The aim here is to find the biaxial strain in the (10-10) plane at which AlSb (wurtzite) has a band gap of 0.75 eV, to within 0.01 eV, using LDA in CP2K 2026.2. Runs can be carried out at -2.25, -1.5, -0.75 and 0 % but not in between or beyond these settings.

A first calculation at −1.5 % yields 0.87 eV. Since the result is too high and the direction is not yet known, a second run at −0.75 % is needed. It yields 0.98 eV. A linear estimate from the last two results puts the target near −2.32 %. We therefore run at −2.25 %, the closest available setting, and obtain 0.76 eV. This meets the tolerance, and the search ends here, having taken three runs in total.

The table below lists all of these runs in the order in which they were made.

| strain (%) | band gap (eV) |
|---|---|
| −1.5 | 0.87 |
| −0.75 | 0.98 |
| −2.25 | 0.76 |